One of 13 crystals that contain silicon is wanted whose band gap is 1.0 eV within 0.2 eV. The band gap comes from PBE runs in GPAW 26.7.0 with local orbitals, one crystal per run. The calculations use structures relaxed previously with PBEsol.

The table gives the known mean atomic mass of every candidate.

| candidate | structure | mean atomic mass (u) |
|---|---|---|
| SiO2 | P3_221 | 20.0 |
| SiSnC2 | P3m1 | 42.7 |
| Si2CO6 | C222 | 18.2 |
| ZrSiC2 | P6_3mc | 35.8 |
| HfSi2O6 | C222 | 36.7 |
| VSiC2 | P6_3mc | 25.8 |
| SiGeO4 | Cmmm | 27.5 |
| NbSiC2 | P6_3mc | 36.3 |
| CoSi | rock salt | 43.5 |
| SiO2 | rutile | 20.0 |
| HfSiGeSnO8 | I-4m2 | 43.8 |
| MgZnSi2N4 | Pc | 25.2 |
| SiO2 | fluorite | 20.0 |

In earlier results for crystals that contain silicon, mean atomic masses and band gaps mostly move in opposite directions: a higher mean atomic mass, a smaller band gap. The selection follows this trend.

First run: SiO2 (P3_221), giving 5.9 eV. Above the target. Next is CoSi, whose mean atomic mass is higher at 43.5 u, with a result of 0.0 eV. A straight line through the last two results gives a target mean atomic mass of about 39.5 u. HfSi2O6, at 36.7 u, is the closest one left and yields 5.0 eV. The linear estimate is a mean atomic mass of about 42.1 u. Of the remaining candidates, SiSnC2 comes closest with 42.7 u, and it gives 1.0 eV. The crystal fits the target 1.0 eV. The search is finished.